Matching a target mean nearest-neighbour distance within crystals that contain sulfur

The search covers 17 crystals that contain sulfur for a mean nearest-neighbour distance of 2.978 Å, within 0.030 Å. Each candidate is run separately with PBEsol in GPAW 26.7.0. Each candidate's mean atomic mass is known beforehand and listed below.

```
candidate      structure  mean atomic mass (u)
ZrHf3Si4Se2S2       I4mm                    80
AlGaS3               R3c                    39
CoNiS2             P-3m1                    45
Nb3Cu2TeS6          Amm2                    60
PdSnS2              Imma                    72
Bi4P4Te3S3          P2/m                   103
HfSO               P2_13                    76
Pb4TeSeS2           P3m1                   137
ZrSnSe2S2           Cmm2                    72
Fe4TeSeS2          P-6m2                    62
Zn2CdHgS4           P3m1                    72
SnPb4Te3S2          C2/m                   139
AgAsSeS           P2_1/m                    73
Na4Se5S               Cm                    52
Pb5Se3S2            C2/m                   134
GaIn3S4             I422                    68
BaCrTeS             Pmm2                    87
```

Earlier results for crystals that contain sulfur show that a higher mean atomic mass mostly goes with a larger mean nearest-neighbour distance, which guides the choice. First up is BaCrTeS, at 2.670 Å. The result is too low. Next comes Pb5Se3S2, whose mean atomic mass is higher (134 u). It gives 2.980 Å. This is the crystal that was wanted, and the search ends.